Which biaxial strain in the (0001) plane gives Ba2LaTaO6 (R-3) a band gap of 3.53 eV, within 0.02 eV? We find out by calculation with PBEsol in VASP. Runs are available only at 0, +1, +2 and +3 %.

We begin at 0 %. The result is 3.62 eV. The search starts at the edge of the range of settings. That first value is already too high. So every remaining candidate lies on one side. Next comes +1 %. The result is 3.52 eV.

The target was 3.53 eV. This result lies within the tolerance, so we stop after two runs. Interpolation gives about +0.90 % as the setting for exactly 3.53 eV.